Target for this search: a density of 9.614 g/cm³ for In4Ni5Cu3 (P3m1), within 0.009 g/cm³, set by choosing the strain along [0001] under uniaxial stress. The runs are done with PBEsol in VASP 6.6.1. Runs are possible only at the following settings: -2, -1, 0, +1 and +2 %.

Starting at 0 %, the calculation gives 9.520 g/cm³. The value so far is too low. Because stretching a crystal usually lowers its density, the next run uses -2 %, which gives 9.618 g/cm³. Here the result falls within the tolerance around the target 9.614 g/cm³, and the search ends. Between the runs, an interpolation puts exactly 9.614 g/cm³ at about -1.92 %.